### Worked exercise: screening films that contain nitrogen for a given minimum direct gap

The exercise asked which of 11 films that contain nitrogen had a minimum direct gap of 0.33 eV, within 0.06 eV. The minimum direct gap was calculated with PBEsol in VASP 6.6.1, one candidate at a time.

Before the search, we gathered the mean nearest-neighbour distance of each candidate from earlier calculations:

| candidate | crystal structure | film | mean nearest-neighbour distance (Å) |
|---|---|---|---|
| Al2Ga3SbAs3N3(10-10) | P31m | 15.4 Å | 2.1195 |
| Sc3In2N5(010) | Immm | 6.8 Å | 2.2235 |
| AlIn2Sb2N(11-20) | P3m1 | 8.3 Å | 2.3451 |
| CuSi2N3(110) | Cmc2_1 | 14.2 Å | 1.7448 |
| Sc3Ga2N5(001) | C2/m | 19.7 Å | 2.0663 |
| Si2CN4(100) | Aea2 | 5.5 Å | 1.4646 |
| Al4PN3(11-20) | P3m1 | 8.2 Å | 1.9084 |
| YWN3(001) | C2/c | 5.8 Å | 1.9363 |
| GaAlN2(11-20) | R3m | 6.3 Å | 1.8430 |
| ScN(110) | rock salt | 9.5 Å | 2.1101 |
| AlBAsN(010) | Cm | 5.3 Å | 1.6424 |

For films that contain nitrogen, earlier results indicated that a larger mean nearest-neighbour distance mostly went with a smaller minimum direct gap. We used this to choose among the candidates.

For the first candidate, Al4PN3(11-20), the calculation gave 0.95 eV. Being too high, the result led to the choice of Sc3Ga2N5(001), a crystal with a larger mean nearest-neighbour distance of 2.0663 Å, which yielded 1.13 eV. The calculation for Sc3Ga2N5(001) moved the result away from the target. The rule of thumb had not held here, so mean nearest-neighbour distance could not be the whole story, and we went on. Since the last result was too high, a candidate with a larger mean nearest-neighbour distance was taken. For AlIn2Sb2N(11-20) (2.3451 Å), 0.34 eV was obtained. The value was close enough to 0.33 eV, and the search stopped with this crystal.